Task: find the pressure at which Y2InCu3O6 (C2/m) has a minimum direct gap of 2.422 eV (tolerance 0.010 eV). Method: MGGAC, in VASP. The crystal structures were relaxed beforehand with r2SCAN. Only the settings 0, 4, 8 and 12 GPa are available for calculation.

Run 1 (0 GPa): 2.165 eV. Since the first run already sat at an end of the range and came out too low, every remaining candidate lies on one side of it. Next: 4 GPa. Result: 2.267 eV.

Not yet at the target, though moving toward it. Run at 8 GPa: 2.353 eV. A straight line through the last two runs reaches the target at about 11.2 GPa. The nearest available setting is 12 GPa, which gives 2.427 eV. That meets the target of 2.422 eV within the tolerance, so no further run is needed.